This section describes how I searched 8 crystals that contain boron for an effective electron mass of 0.07 mₑ (within 0.01 mₑ), computing the effective electron mass for each candidate in turn with LDA in CP2K. For reference, the candidates and their band gap, known from earlier calculations, are:

```
candidate       band gap (eV)
Al2BBiO6 (C2)            3.33
AlInB2N4 (Cm)            1.03
B4PN3 (P-6m2)            0.35
B4Sb3P (P-43m)           0.84
B4AsN3 (P-6m2)           0.37
AlBN2 (P-4m2)            3.01
Ga3BP4 (R3m)             0.77
GaB2PN2 (P3m1)           0.72
```

In earlier results for crystals that contain boron, the ones whose band gap is larger mostly have an effective electron mass that is larger. This trend, which I apply only within crystals that contain boron, guided the choice. For the first candidate, AlBN2, the calculation gives 0.41 mₑ. The value is above the target. Moving to a smaller band gap, I calculated AlInB2N4, whose band gap is 1.03 eV, and found 0.32 mₑ. Because this is too high, I picked B4PN3 next, with a smaller band gap (0.35 eV). The calculation yields 0.08 mₑ. That is within the tolerance of the target, and I stopped the search at this crystal.